For LaBr3 (P6_3/m), the biaxial strain in the (0001) plane is sought at which the density equals 5.14 g/cm³, with a tolerance of 0.01 g/cm³. The values are obtained from calculations with PBEsol in VASP. Calculations can be performed only at the following settings: -2.4, -1.2, 0, +1.2 and +2.4 %.

The search begins at 0 %, where the result is 5.20 g/cm³. It is known that stretching a crystal usually lowers its density. As the value at this stage is too high, the search proceeds to +2.4 %, which gives 5.07 g/cm³. According to a linear estimate from the last two runs, the target lies at about +1.1 %. The calculation is carried out at +1.2 %, the nearest available setting, and produces 5.14 g/cm³. The value falls within the accepted tolerance, which brings the search to an end after three runs.

For reference, the runs are tabulated below in the order of their execution.

| strain (%) | density (g/cm³) |
|---|---|
| 0 | 5.20 |
| 2.4 | 5.07 |
| 1.2 | 5.14 |